Selection by defect formation energy within a set of magnesium vacancies

Which of the 12 magnesium vacancies has a defect formation energy of 7.63 eV, within 0.30 eV? To answer this, candidates were calculated one after another with PBEsol in VASP.

For reference, the previously calculated outward shift of the neighbours of each candidate is given in the table.

| candidate | crystal structure | defect | mean outward shift of neighbours (Å) |
|---|---|---|---|
| Mg2ZnCdS4 | R3m | Mg vacancy (site 2 of 2), cell of 31 atoms | -0.007 |
| Mg2Zn4Te3Se3 | P3m1 | Mg vacancy (next to 3 Se and 1 Te), cell of 35 atoms | -0.195 |
| MgZnGe2O6 | R3 | Mg vacancy, cell of 39 atoms | 0.072 |
| MgHgS2 | R3m | Mg vacancy, cell of 27 atoms | -0.086 |
| MgCdSe2 | I-42d | Mg vacancy, cell of 31 atoms | -0.172 |
| MgIn2 | C2/m | Mg vacancy, cell of 26 atoms | -0.042 |
| Mg2Ga3InO8 | R-3m | Mg vacancy, cell of 27 atoms | 0.121 |
| MgSc2O4 | spinel | Mg vacancy, cell of 27 atoms | 0.177 |
| MgZnCdO3 | Cm | Mg vacancy, +1% biaxial strain in the (11-20) plane, cell of 23 atoms | 0.164 |
| Mg2GaNi3 | R-3m | Mg vacancy, cell of 23 atoms | -0.024 |
| Mg5CdO6 | C2/m | Mg vacancy (site 1 of 3), cell of 23 atoms | 0.128 |
| Li2Mg3Au | P-3m1 | Mg vacancy (14-fold site), cell of 35 atoms | -0.195 |

Among magnesium vacancies, earlier results show that a larger outward shift of the neighbours generally goes with a higher defect formation energy. This trend guided the choice of candidates.

We began with the Mg vacancy in MgCdSe2, for which the defect formation energy was calculated to be 4.91 eV.

Since the value was too low, the Mg vacancy in MgIn2 was calculated next, its outward shift of the neighbours of -0.042 Å being larger. The result was 0.53 eV.

The calculation for the Mg vacancy in MgIn2 moved the result in the wrong direction, showing that other factors besides the outward shift of the neighbours play a part. The search went on. With the result below the target, the search moved to the Mg vacancy in MgZnCdO3, whose outward shift of the neighbours is larger at 0.164 Å, and obtained 7.46 eV.

This crystal thus satisfies the target of 7.63 eV and concludes the search.